### Finding the pressure that gives NbN (WC type) the wanted volume per atom

Question: at which pressure does NbN (WC type) reach a volume per atom of 10.60 Å³, to within 0.02 Å³? The answer comes from AM05 calculations run in VASP 6.6.1. Runs exist for 0, 3, 6, 9 and 12 GPa and for no other settings.

At 3 GPa, the first result is 10.70 Å³. So far the result is too high. We know that pressure lowers the volume per atom, so the search moves to 6 GPa. That run gives 10.61 Å³. That is within the tolerance, so the search stops here.